At what biaxial strain in the (001) plane does the maximum atomic spin moment of CrRh3 (Cu3Au type) come to 1.43 μB, within 0.01 μB? To find out, calculations were run with LDA in GPAW 26.7.0. Calculations are available only at the settings -2, -1, 0, +1 and +2 %.

The search begins at 0 %, where the result is 1.35 μB.
A second point is needed, as the value is too low but one run cannot show which way to go. At +1 %, the result is 1.39 μB.
A straight line through the last two runs reaches the target at about +2.0 %. The nearest available setting is +2 %, which gives 1.43 μB.
This is close enough to the target of 1.43 μB, and the search stops.